### Pressure needed for a given lattice parameter a in ZrSi3Ge2C2 (P3m1)

Calculations with PBEsol, run in VASP 6.6.1, were used to find the pressure that brings the lattice parameter a of ZrSi3Ge2C2 (P3m1) to 2.998 Å, allowing a deviation of 0.006 Å. Calculations for this entry are available only at 0, 5, 10 and 15 GPa.

A first calculation at 0 GPa returns 3.116 Å. Given that pressure usually shortens the lattice parameters, a result that is too high calls for a move toward 5 GPa. The run there gives 3.072 Å. A straight line through the last two runs reaches the target at about 13.4 GPa. The nearest available setting is 15 GPa, which gives 2.996 Å. This meets the target of 2.998 Å within the tolerance, and the search is complete.